Matching a wanted minimum direct gap within crystals of space group P3m1

Which of 12 crystals of space group P3m1 has a minimum direct gap of 0.293 eV, within 0.060 eV? The minimum direct gap is calculated with PBEsol+D3(BJ) in GPAW, one candidate at a time.

The table lists the volume per atom of each candidate, as obtained in earlier calculations.

| candidate | volume per atom (Å³) |
|---|---|
| Al4TeSe2S | 24.0 |
| Al2GaP3 | 20.1 |
| Al4Ga2As5P | 22.0 |
| Cd3Te2Se | 30.7 |
| ZnCdSe2 | 24.3 |
| GaInP2 | 22.3 |
| Ga3AsP2 | 20.9 |
| B3SbAsP | 13.9 |
| AlGa2P3 | 20.1 |
| SnC | 15.6 |
| SiC | 10.2 |
| Ga8Te2Se3S3 | 23.3 |

Among crystals of space group P3m1, those with a larger volume per atom have mostly had a smaller minimum direct gap in earlier results, and the choice of candidates follows this. Al2GaP3 comes first and gives 2.158 eV. To bring the value down, Cd3Te2Se with a larger volume per atom (30.7 Å³) is calculated next: 0.307 eV. With the result inside the tolerance of the target, this crystal is the one sought. The search took two runs.